We want a crystal among 12 crystals with the rock-salt structure whose elastic constant C44 is 55.10 GPa to within 2.00 GPa. Each candidate is calculated separately with PBEsol in VASP 6.6.1.

The mean nearest-neighbour distance of every candidate is known from earlier calculations and listed below.

```
candidate  mean nearest-neighbour distance (Å)
NiS                                       2.33
TiAs                                      2.56
EuSe                                      2.98
CoS                                       2.30
ZnO                                       2.14
ZrS                                       2.58
AgI                                       2.99
FeO                                       2.12
YO                                        2.38
LuBi                                      3.06
LaBi                                      3.28
CeS                                       2.80
```

Earlier calculations on crystals with the rock-salt structure show mean nearest-neighbour distances and elastic constants C44 mostly moving in opposite directions: a larger mean nearest-neighbour distance tends to come with a lower elastic constant C44. The search relies on this.

ZnO is calculated first and gives 83.08 GPa. The last result is above the target, so ZrS follows, whose mean nearest-neighbour distance of 2.58 Å is larger. It yields 29.70 GPa. The last two results, joined by a straight line, point to a mean nearest-neighbour distance of roughly 2.37 Å. Among those left, YO is closest at 2.38 Å, and its result is 65.25 GPa. Since the value exceeds the target, we pick TiAs, with a larger mean nearest-neighbour distance of 2.56 Å. Its result is 40.85 GPa. The search ends without a match. Based on the results so far and the rule guiding the search, the wanted crystal should have a mean nearest-neighbour distance between 2.38 Å and 2.56 Å, but none of the untried candidates falls in that range. The closest result was that of YO, at 65.25 GPa.